### Worked exercise: finding the pressure that gives SiGe2C (P3m1) a chosen density

Exercise: find the pressure for which the density of SiGe2C (P3m1) equals 4.68 g/cm³ to within 0.03 g/cm³. We use GFN1-xTB, as implemented in tblite 0.8.0. The calculations are limited to the settings 0, 4, 8, 12 and 16 GPa.

The first run is at 12 GPa. It gives 4.56 g/cm³.
The value so far is too low. We know that pressure raises the density. This tells us which side to search. The next setting is 16 GPa, and it gives 4.68 g/cm³.
The tolerance is met. The search took two runs.